## Finding the right pressure for a target volume per atom in MgSnBi2O6 (Cm)

For MgSnBi2O6 (Cm), I searched for the pressure that sets its volume per atom to 13.33 Å³, within 0.06 Å³, using PBE in VASP. The settings available to me were limited to 0, 2.5, 5 and 7.5 GPa.

I started at 5 GPa and got 13.61 Å³. So far the value was too high. It is well established that pressure lowers the volume per atom, so the next setting to try was 7.5 GPa, and it gave 13.29 Å³. That is close enough to the target of 13.33 Å³, so the search ends after two runs.